Here we search for the shear strain between [100] and [010] that gives ZrTi3O8 (C222) a mean nearest-neighbour distance of 1.9483 Å, within 0.0008 Å, using PET-OMat-S+D3(BJ) in UPET. The choice is limited to 0, +1.2, +2.4 and +3.6 %, the only settings at which runs can be made.

The first run, at +3.6 %, gives 1.9338 Å. The first result, taken at an end of the range, was too low. That leaves settings on one side only, so we go on with +1.2 %, which yields 1.9446 Å. From the last two runs, a linear estimate puts the target at about +0.4 %. At 0 %, the nearest available setting, the result is 1.9488 Å. That is close enough to 1.9483 Å, so we stop.